The task is to find the strain along [0001] under uniaxial stress at which La2ScFeO6 (R-3) has a volume per atom of 12.88 Å³, to within 0.03 Å³. The calculations use PET-OMat-S in UPET. We can only run the calculation at the following settings: -3, -1.5, 0, +1.5 and +3 %.

The starting run at 0 % comes out at 12.76 Å³. The value so far is too low. Since stretching a crystal usually gives it more volume, the next run uses +1.5 %, which gives 12.87 Å³. Since this lies within the tolerance, we stop here.